Sought here is the pressure that gives CaS (rock salt) a mean nearest-neighbour distance of 2.8243 Å within 0.0020 Å. The values come from r2SCAN in GPAW 26.7.0. At settings other than 0, 1, 2 and 3 GPa, no runs can be done.

Starting at 0 GPa yields 2.8522 Å.

Next is 1 GPa, chosen because pressure usually brings the atoms closer together and the value so far is too high. It gives 2.8371 Å.

Following a straight line through the last two runs leads to about 1.8 GPa. At 2 GPa, nearest to that, the result is 2.8232 Å.

This falls within the tolerance, so the search for 2.8243 Å ends with three runs.